The task was to find which of 12 crystals that contain lanthanum has a formation energy of -0.5471 eV/atom, within 0.1000 eV/atom. The formation energy was calculated for one candidate at a time with PBE in VASP.

Previously calculated mean nearest-neighbour distances of the candidates are listed below.

\begin{tabular}{lr}
\hline
candidate & mean nearest-neighbour distance (Å) \\
\hline
Ba2LaTaO6 (P4/mmm) & 2.2869 \\
LaLuCl2O2 (Imma) & 2.5352 \\
La3TiO6 (Pm) & 2.1929 \\
LaRu2SbO6 (R3) & 2.1072 \\
CsLaAl2As2 (Pm) & 2.8356 \\
CaLaAl2O6 (Fm-3m) & 2.0489 \\
NaLaRu2O6 (P4/mmm) & 2.1041 \\
LaYZnO4 (I4mm) & 2.0860 \\
LaCuAg (P-6m2) & 2.8517 \\
La4P2Se3 (P-6m2) & 2.9605 \\
CsLaTaFeO6 (F-43m) & 2.1902 \\
Rb2La2Sb2O (Imm2) & 2.8550 \\
\hline
\end{tabular}

The candidates were ordered using a trend found in earlier results for crystals that contain lanthanum: those with a larger mean nearest-neighbour distance mostly had a higher formation energy. The initial candidate, CaLaAl2O6, yielded a formation energy of -2.9771 eV/atom. Since the value fell short of the target, LaCuAg was chosen for its larger mean nearest-neighbour distance of 2.8517 Å. The result was -0.2417 eV/atom. A straight-line estimate through the two latest results pointed to a mean nearest-neighbour distance near 2.7621 Å. Among the candidates left, CsLaAl2As2 (2.8356 Å) was closest. Its result was -0.4980 eV/atom. This crystal matched the requirement, and the search ended after three runs.